The share of Se replaced by Te required for the band gap of Zn2Cd3Se2S3 (Cm) to reach 0.90 eV, within a tolerance of 0.02 eV, is located by a series of PBEsol runs in Quantum ESPRESSO. The accessible settings were limited to 0, 25, 50, 75 and 100 %, and no intermediate values were considered.

The search is started at 50 %, where 0.76 eV is obtained. As this value lies below the target and the direction of change is not yet known, a second run is performed at 25 %, giving 0.89 eV. With this value, the target of 0.90 eV is reached within the tolerance after two runs, and the search was stopped.